Here we search for the strain along [001] under uniaxial stress that brings the uniaxial stress of Sr2NiWO6 (I4/m) to -4.026 GPa within 0.400 GPa, using PBEsol in VASP 6.6.1. Our choice is restricted to -2, -1, +1 and +2 %, because these are the only settings at which a run can be done.

We start at -1 % and obtain -1.881 GPa. The value so far is too high. Since more stretching needs more tensile stress, the next run uses -2 %, which gives -4.050 GPa.

This matches the target of -4.026 GPa within the tolerance, so the search stops after two runs. An interpolation between the runs puts exactly -4.026 GPa at roughly -1.99 %.